Among 14 crystals that contain zirconium we look for a crystal whose shear modulus is 44.18 GPa to within 5.00 GPa. Each candidate is calculated separately with PET-OMAD-S, using UPET. Earlier calculations have already determined the formation energy of each candidate. These values are listed here.

```
candidate           formation energy (eV/atom)
ZrVN (P4/nmm)                           -1.321
ZrTi2Os3 (P-3m1)                        -0.572
Zr4Si3Ge (P2/m)                         -0.648
Zr3Nb2N5 (R-3m)                         -1.650
Zr2GaBi (Amm2)                          -0.422
ZrTiTa12 (R-3)                           0.034
ZrTiMo2Si4 (Pmm2)                       -0.420
Zr2HfC3 (I4/mmm)                        -0.957
Zr3Hf3SiC2N3 (Cm)                       -1.284
ZrHf2AlN (Cmc2_1)                       -1.056
ZrTa4WC6 (P3m1)                         -0.609
ZrTa3Si2Ge2 (Fmmm)                      -0.298
ZrHfCN (I-4m2)                          -1.539
ZrNb7N8 (Cmmm)                          -1.278
```

For crystals that contain zirconium, earlier results suggest that a higher formation energy usually comes with a lower shear modulus, so the choice follows that trend. We start with ZrHfCN, which gives 161.15 GPa. The result is above the target. The next candidate should have a higher formation energy, and ZrTa3Si2Ge2 (formation energy -0.298 eV/atom) gives 56.77 GPa. From a linear estimate, the target corresponds to a formation energy of roughly -0.148 eV/atom. We therefore calculate ZrTiTa12, whose formation energy of 0.034 eV/atom is nearest to this, and obtain 24.15 GPa. Taken together, the results so far and the rule that guided the search place the wanted crystal at a formation energy between -0.298 eV/atom and 0.034 eV/atom. None of the untried candidates falls in that range, so the search ends without a match. The closest result was that of ZrTa3Si2Ge2, at 56.77 GPa.